Exercise: at which biaxial strain in the (100) plane does the density of Ge2N2O (Cmc2_1) reach 4.29 g/cm³, within 0.02 g/cm³? We answer this with calculations using MACE-MPA-0 in MACE. Calculations are available only at -2.4, -1.2, 0, +1.2 and +2.4 %.

First, a run at −2.4 %. This gives 4.60 g/cm³. The value so far is too high. We know that stretching a crystal usually lowers its density. So the next setting is −1.2 %, on the side this points to. It gives 4.52 g/cm³. The last two runs define a straight line. On it, the target lies at roughly +2.2 %. The closest setting we can use is +2.4 %, which gives 4.28 g/cm³. This meets the target of 4.29 g/cm³ within the tolerance. The search took three runs.